Elastic constant C44 of AlRh (CsCl type) as a function of pressure

The question is: what pressure brings the elastic constant C44 of AlRh (CsCl type) to 120.6 GPa, to within 0.6 GPa? The calculations use PBEsol in Quantum ESPRESSO 7.5. Only the following settings can be used in a run: 0, 1.5, 3 and 6 GPa.

The first run, at 6 GPa, gives 132.7 GPa. The result of the first run, made at the edge of the range of settings, was above the target. This leaves settings on one side only. Of these, 1.5 GPa is run next, with the result 123.5 GPa. The linear estimate from the last two runs is about 0.1 GPa. At 0 GPa, the nearest available setting, the result is 120.4 GPa. The value is close enough to the target of 120.6 GPa, so no further run is needed.